Crystals of space group Cmmm that contain oxygen: selection by minimum direct gap

Among 16 crystals of space group Cmmm that contain oxygen, a crystal with a minimum direct gap of 3.0 eV, to within 0.1 eV, was sought. Candidates were calculated one after another with WC, using SIESTA.

The table below gives the mean nearest-neighbour distance of every candidate, as known from previous calculations.

| candidate | mean nearest-neighbour distance (Å) |
|---|---|
| HfTiO4 | 1.985 |
| SrZr2SnO6 | 2.187 |
| Zr2SnPb3O9 | 2.203 |
| Ba3ZrTi2O9 | 2.149 |
| ScTaO4 | 1.994 |
| LuTaO4 | 2.013 |
| ZrGeO4 | 1.955 |
| GeSnO4 | 1.948 |
| YTaO4 | 2.021 |
| SrCaZr2O6 | 2.171 |
| ZrHfO4 | 2.084 |
| HfGeO4 | 1.954 |
| BaSr2Hf3O9 | 2.216 |
| Ba3Ti2SnO9 | 2.146 |
| Sr2Br2O | 2.754 |
| BaSr2Ti3O9 | 2.113 |

The choice of candidates was guided by earlier results for crystals of space group Cmmm that contain oxygen, in which the minimum direct gap was mostly larger where the mean nearest-neighbour distance was larger.

Starting with ZrHfO4, the calculation gave 3.5 eV.

Being too high, the result led to the choice of HfTiO4, a crystal with a smaller mean nearest-neighbour distance of 1.985 Å, which yielded 2.2 eV.

A linear estimate based on the last two results gave a mean nearest-neighbour distance of about 2.046 Å. The candidate YTaO4, with 2.021 Å, was closest and resulted in 2.6 eV.

The search ended without a match. The results so far, together with the rule that guided the search, placed the mean nearest-neighbour distance of the wanted crystal between 2.021 Å and 2.084 Å, but none of the untried candidates had a mean nearest-neighbour distance in that range. The closest result was that of YTaO4, at 2.6 eV.